**Search among crystals of space group P-6m2 for a specified maximum zone-centre phonon frequency without LO shift**

A crystal with a maximum zone-centre phonon frequency without LO shift of 212.0 cm⁻¹, within 20.0 cm⁻¹, was searched for among 12 crystals of space group P-6m2. To this end, the maximum zone-centre phonon frequency without LO shift was computed with the unnamed code, using PBE+D3(BJ), for one candidate at a time.

Earlier calculations provide the bulk modulus for every candidate. These values are given below.

```
candidate  bulk modulus (GPa)
WTeSe                    53.7
WMoS4                    63.2
TiMoS4                   55.1
ReW3Se8                  51.2
WMoO4                   105.8
AlB5As6                  57.4
GaInS2                   31.4
WMoTe4                   48.4
TaMoSe4                  52.6
InSe                     27.0
WMoSe4                   56.5
B4PN3                   105.6
```

Among crystals of space group P-6m2, a higher bulk modulus has been found in earlier results to go mostly with a higher maximum zone-centre phonon frequency without LO shift, and the selection was guided accordingly.

A value of 722.1 cm⁻¹ was obtained for the first candidate, WMoO4. Since the value exceeded the target, WMoS4, with a lower bulk modulus of 63.2 GPa, was calculated next, yielding 466.7 cm⁻¹. This result is too high, so a crystal with a lower bulk modulus was chosen next: WMoTe4, whose bulk modulus is 48.4 GPa. It gave 287.6 cm⁻¹. The value being above the target, the next candidate was GaInS2, which has a lower bulk modulus (31.4 GPa). It gave 331.4 cm⁻¹. The result for GaInS2 moved away from the target, contrary to the rule of thumb, which indicates that the bulk modulus is not the only factor. The search was nevertheless continued. A crystal with a lower bulk modulus was required, since the result was too high. For InSe, with 27.0 GPa, the calculation yielded 222.8 cm⁻¹. Agreement within the tolerance was thereby obtained, and the search among the crystals was ended after five runs.